The question is which strain along [001] under uniaxial stress brings the uniaxial stress of WSi2 (I4/mmm) to −5.9 GPa, within 1.0 GPa. Calculations with PBEsol in GPAW 26.7.0 answer it. The available settings are -2, -1, +1 and +2 %. No others can be run.

Starting at −2 % yields −11.4 GPa. So far the result is too low. Since more stretching needs more tensile stress, the next setting is −1 %. It gave −5.4 GPa. This meets the target of −5.9 GPa within the tolerance. The search stops after two runs.